Calculations with PBEsol in VASP 6.6.1 were used to find which of 9 crystals of two elements has an effective hole mass of 0.31 mₑ, within 0.07 mₑ. We calculated one candidate at a time. The following table reports, for each candidate, the band gap obtained in earlier calculations.

```
candidate  structure  band gap (eV)
B2Se3         P3_121          1.498
K2S3          Cmc2_1          1.243
P2Se5           Fdd2          0.457
SiO2            Pbcn          5.592
Ge2O3         P2_1/c          1.804
CO2           P2_1/c          6.206
AlH3            R-3c          2.387
Si3Ge4           R3m          0.337
Lu2Te3          R-3c          0.833
```

Among crystals of two elements, a larger band gap mostly goes with a larger effective hole mass, according to earlier results. We use this to guide the search. The first candidate was B2Se3, with an effective hole mass of 1.47 mₑ. The last result exceeded the target. We therefore moved to a smaller band gap and calculated P2Se5 (0.457 eV), obtaining 0.83 mₑ. To lower the result, the next candidate needed a smaller band gap. Si3Ge4, with 0.337 eV, gave 0.12 mₑ. After three runs, no candidate met the search criterion. The values obtained, together with the selection rule, place the band gap of the sought crystal between 0.337 eV and 0.457 eV. No remaining untested crystal has a band gap in that range. The nearest value, 0.12 mₑ, was obtained for Si3Ge4.